The question here is which share of Hf replaced by Zr sets the mean nearest-neighbour distance of Hf3Se2S4 (C2/m) to 2.557 Å, within 0.001 Å, and we answer it with PET-OMat-S+D3(BJ) calculations in UPET 0.3.1. Only the settings 0, 33.3, 66.7 and 100 % are open to calculation.

A first calculation at 33.3 % gives 2.563 Å.

To find the direction from a value that is too high, we add a run at 100 %, which yields 2.578 Å.

From a linear estimate through the last two runs, the target lies at about 7 %. The closest setting we can use is 0 %, which gives 2.557 Å.

This is close enough to the target of 2.557 Å, which ends the search after three runs.

For reference, the table below collects every run from the preceding paragraphs in chronological order.

| share replaced (%) | mean nearest-neighbour distance (Å) |
|---|---|
| 33.3 | 2.563 |
| 100 | 2.578 |
| 0 | 2.557 |